# Finding the share of In replaced by Ga for a target volume per atom in InP (rock salt)

We look for the share of In replaced by Ga at which InP (rock salt) has a volume per atom of 16.695 Å³. A deviation of up to 0.200 Å³ is accepted. The calculations use HSE06 in the unnamed code. Runs can be carried out at 0, 25, 50, 75 and 100 % and at no other settings.

We begin with a run at 25 %. This gives 19.745 Å³.

The first value lies above the target. One run cannot tell which way to move. A second run at 50 % gives 18.823 Å³.

The last step went the right way but not far enough. The next run is at 100 %, further on. It gives 16.739 Å³.

The result lies within the tolerance. The search took three runs in total.